**Worked solution: matching the mean nearest-neighbour distance of MnS (NiAs type) by choice of strain along [11-20] under uniaxial stress**

I want the strain along [11-20] under uniaxial stress at which MnS (NiAs type) has a mean nearest-neighbour distance of 2.5108 Å, to within 0.0010 Å. To find it, I run PBE calculations in the unnamed plane-wave code. I can only carry out calculations at -2.4, -1.6, -0.8 and 0 % and at no other setting.

At 0 % I obtain 2.5269 Å. With the value too high, I use the fact that stretching a crystal usually moves its atoms apart and pick -1.6 % next. This gives 2.5108 Å. The result lies within the tolerance, and I end the search.